### Determination of the biaxial strain in the (001) plane that yields a prescribed volume per atom in WO3 (P2_1/c)

For WO3 (P2_1/c), the biaxial strain in the (001) plane giving a volume per atom of 14.486 Å³ within 0.030 Å³ is searched for, using PBE as implemented in VASP. The settings considered here are restricted to 0, +1.5, +3 and +4.5 %.

An initial run is made at +4.5 % and results in 14.935 Å³.

It is known that stretching a crystal usually gives it more volume. With the current value too high, the calculation was therefore repeated at +1.5 %, which yielded 14.469 Å³.

The target is thus reached within the tolerance, and the search was completed after two runs.